Using HSE06 as run in PySCF, calculations are performed for BAs (zinc blende) at several values of the shear strain between [110] and [001] until its band gap lies within 0.010 eV of 1.906 eV. Structural relaxation had been carried out with PBEsol before the properties were calculated. It should be kept in mind that the runs are restricted to the settings 0, +1.12, +2.25 and +3.38 %.

As a starting point, a run at +2.25 % yields 1.790 eV.

With the value below the target and only one run available, it is not clear in which direction to proceed, so the setting is tried at 0 % as well. This gives 1.909 eV.

This result lies close enough to the target, so no further runs are needed.

An interpolation between the calculated points suggests that the value of 1.906 eV itself corresponds to about +0.06 %.